Using r2SCAN in VASP, we looked for the strain along [110] under uniaxial stress at which the volume per atom of InAs (zinc blende) comes to 28.82 Å³, allowing a deviation of 0.02 Å³. Calculations are available only at 0, +0.8, +1.6 and +2.4 %, so the answer is limited to these settings.

The first run, at +1.6 %, gives 28.71 Å³. The value so far is too low, and since stretching a crystal usually gives it more volume, the next run moved to +2.4 %, which gave 28.81 Å³. With this the target of 28.82 Å³ is met within the tolerance, and the search is complete.